This search seeks the biaxial strain in the (100) plane for which VWC2 (Pmm2) has a mean nearest-neighbour distance of 2.1339 Å, with a tolerance of 0.0010 Å. Each run is a PBE calculation performed in VASP. Within this study, a crystal can be evaluated at -2.25, -1.5, -0.75 and 0 % only.

Starting at 0 %, one obtains 2.1570 Å. So far the value is too high. It is known that stretching a crystal usually moves its atoms apart. The search therefore moves to -0.75 %, and the result is 2.1492 Å. The last two results, joined by a straight line, point to about -2.22 %. Calculation at the nearest available setting, -2.25 %, returns 2.1342 Å. The target of 2.1339 Å is thereby met within the tolerance, and the search stops here.